Goal: among 11 point defects in crystals that contain sulfur, find one whose change in volume per atom is 1.706 % within 0.200 %. Method: PBEsol calculations in the unnamed plane-wave code, one candidate after another.

The table below lists the distance to the site's neighbours for each candidate. These values come from earlier calculations.

| candidate | crystal structure | defect | mean distance to neighbours (Å) |
|---|---|---|---|
| In2HgS4 | I4_1/amd | Ge-doped, cell of 28 atoms | 2.527 |
| CuInS2 | P-4m2 | Pb-doped, cell of 32 atoms | 2.697 |
| Cd3SeS2 | Cm | Te-doped, cell of 36 atoms | 2.755 |
| Cu2GeS3 | Imm2 | N-doped, cell of 30 atoms | 1.900 |
| ZrSO | P4/nmm | Lu-doped, cell of 24 atoms | 2.242 |
| ZrP2S6 | P4_2/m | C-doped, cell of 36 atoms | 1.825 |
| ScS | rock salt | Te-doped, cell of 32 atoms | 2.788 |
| GeS2 | I-42d | 3.12% Te | 2.544 |
| CuCSN | R3m | 6.25% Cd | 2.261 |
| TiS2 | I4_1/amd | Nb-doped, cell of 24 atoms | 2.442 |
| Cu2ZnSnS4 | I-4 | Ge-doped, cell of 32 atoms | 2.557 |

The choice is guided by earlier results for point defects in crystals that contain sulfur. In these, the crystals with a larger distance to the site's neighbours mostly also have a larger change in volume per atom.

First, Ge-doped In2HgS4 is calculated. The result is a change in volume per atom of -0.892 %.

To raise the result, we choose a larger distance to the site's neighbours. The candidate Te-doped ScS (2.788 Å) gives 2.809 %.

Linear estimate: a distance to the site's neighbours of about 2.710 Å. Nearest candidate left: Pb-doped CuInS2, with 2.697 Å. Result: 1.637 %.

No further crystals need to be checked, because this result is within the tolerance. This crystal is the one that was looked for.